This part looks for the biaxial strain in the (001) plane that gives NbWO4 (Cmmm) a volume per atom of 11.953 Å³, within 0.020 Å³. All runs use PBE in VASP. The workflow supports runs at 0, +1, +2 and +3 % and at no other settings.

At 0 %, the first run gives 11.653 Å³. So far the result is too low. We know that stretching a crystal usually gives it more volume, and that points the search toward +2 %. The run with +2 % gave 11.962 Å³. That is inside the tolerance for a target of 11.953 Å³, so we stop after two runs.